Our aim was to identify, among 10 films that contain hafnium, a crystal with a density of states near the Fermi level of 0.44 states/eV per atom to within 0.02 states/eV per atom. Each candidate's density of states near the Fermi level was calculated in turn with PBE in VASP 6.6.1.

As a starting point, the mean nearest-neighbour distance of each candidate, obtained in earlier calculations, is given in the table below.

| candidate | crystal structure | film | mean nearest-neighbour distance (Å) |
|---|---|---|---|
| ZrHfCN(11-20) | P3m1 | 9.6 Å | 2.195 |
| ZrHfZn2(110) | P4mm | 6.5 Å | 2.781 |
| HfZnPd(110) | – | 10 Å, Zn at the surface | 2.713 |
| HfTiCN(110) | P4/mmm | 6.8 Å | 2.164 |
| Hf2TiN3(10-10) | P-3m1 | 10.9 Å | 2.112 |
| Hf4CN(100) | Cmmm | 15.2 Å | 2.239 |
| Hf2CoNiSi2(110) | – | 8 Å, Ni at the surface | 2.394 |
| ZrHfN2(11-20) | P-6m2 | 4.8 Å | 2.114 |
| ZrHfNiP(010) | P2_1/m | 7.2 Å | 2.450 |
| HfC(110) | rock salt | 6.6 Å | 2.170 |

Within films that contain hafnium, earlier results show the mean nearest-neighbour distance and the density of states near the Fermi level rising together for the most part, with a larger mean nearest-neighbour distance mostly meaning a higher density of states near the Fermi level, and this informed the order of the search.

Our starting point was ZrHfNiP(010), for which the calculation gave 0.85 states/eV per atom. The result was too high. We therefore chose a candidate with a smaller mean nearest-neighbour distance, Hf2TiN3(10-10) with 2.112 Å, and obtained 0.38 states/eV per atom. Following a straight line through the previous two results, we looked for a mean nearest-neighbour distance near 2.155 Å. The best match left was HfTiCN(110), with 2.164 Å, and it gave 0.29 states/eV per atom. The calculation for HfTiCN(110) did not follow the rule of thumb and led away from the target, so the mean nearest-neighbour distance cannot be the whole story. We pressed on with the remaining candidates. As that fell short of the target, Hf4CN(100) followed, a crystal with a larger mean nearest-neighbour distance (2.239 Å), and it gave 0.60 states/eV per atom. A linear estimate from the latest two points places the target at a mean nearest-neighbour distance of about 2.200 Å, and ZrHfCN(11-20), whose mean nearest-neighbour distance of 2.195 Å is closest among those left, gave 0.44 states/eV per atom. With this result the sought crystal had been found, and no further candidates were examined.